**Adjusting the share of Te replaced by S until In3Sb3Te8Se (Cm) has the wanted lattice parameter b**

At what share of Te replaced by S does In3Sb3Te8Se (Cm) reach a lattice parameter b of 4.048 Å, to within 0.020 Å? I run PBE+D3(BJ) calculations in VASP 6.6.1 to answer that. I can run the calculations at 0, 37.5, 50, 75 and 100 % and at no other settings.

The first run, at 0 %, gives 4.261 Å. The first run was made at an extreme of the available settings, and the value obtained was too high. Only the settings on one side therefore remain, and 37.5 % is taken next. It gives 4.108 Å. A straight line through the last two runs reaches the target at about 52 %. The nearest setting available is 50 %, and it gives 4.035 Å. This meets the target 4.048 Å within the tolerance, so no further runs are needed.